### Determination of the pressure that yields a prescribed lattice parameter a in BaPbSO2 (P4/mmm)

A sequence of runs with PBE in GPAW is carried out to identify the pressure at which the lattice parameter a of BaPbSO2 (P4/mmm) equals 4.401 Å within 0.003 Å. The settings considered here are restricted to 0, 1.5, 3 and 4.5 GPa.

An initial run is made at 0 GPa and results in 4.428 Å. It is known that pressure usually shortens the lattice parameters. With the current value too high, the calculation was therefore repeated at 1.5 GPa, which yielded 4.403 Å. The target is thus reached within the tolerance, and the search was completed after two runs.